Using PBE in Quantum ESPRESSO, we look for the pressure at which the lattice parameter a of Fe2Co3Au3 (Pmmm) equals 3.794 Å to within 0.006 Å. For this question the available settings are 0, 4, 8 and 16 GPa. Intermediate values cannot be run.

We start at 0 GPa and obtain 3.808 Å. The result so far is too high, and pressure usually shortens the lattice parameters. On that basis the search continues with 4 GPa, which returns 3.776 Å. Between the neighbouring settings 0 GPa and 4 GPa the result crosses the target of 3.794 Å, but neither run is within the tolerance. We therefore report the closer one, 0 GPa, with 3.808 Å. A straight line through the two results suggests the target lies at about 1.7 GPa.